**Screening films with (010) faces by ionisation energy**

Using r2SCAN in GPAW 26.7.0, I calculated the ionisation energy for one candidate at a time, to find which of 13 films with (010) faces reaches 7.41 eV within 0.10 eV.

The table below lists the band gap of each candidate, as known from earlier calculations.

| candidate | crystal structure | film | band gap (eV) |
|---|---|---|---|
| PbSnS2(010) | Amm2 | 6.1 Å | 0.974 |
| In3SbAsP(010) | Cm | 6.5 Å | 0.678 |
| TiO2(010) | Pbcn | 8.4 Å | 3.020 |
| NaMoO3F(010) | P2_1/m | 7.4 Å | 3.526 |
| Al5GaSb6(010) | Cm | 6.6 Å | 0.302 |
| Al2InSb3(010) | Imm2 | 20.0 Å | 0.852 |
| PbF2(010) | Pnma | 3.9 Å | 5.244 |
| Ag2S(010) | Cmcm | 3.5 Å | 2.702 |
| LiInSe2(010) | Pna2_1 | 8.4 Å | 2.329 |
| MgCdHgTe3(010) | Imm2 | 4.6 Å | 1.996 |
| SiGe5(010) | Imm2 | 18.2 Å, H-capped | 0.884 |
| AlGa2As3(010) | Imm2 | 6.0 Å | 0.600 |
| Al2In2BP5(010) | Cm | 7.7 Å | 1.490 |

The search was guided by a trend seen in earlier results for films with (010) faces, namely that a larger band gap mostly comes with a higher ionisation energy. The search began with AlGa2As3(010), which gave 5.53 eV. As the value was too low, I moved to TiO2(010), whose band gap of 3.020 eV is larger. It gave 7.47 eV. The search can stop here, as this crystal matches the target value, 7.41 eV.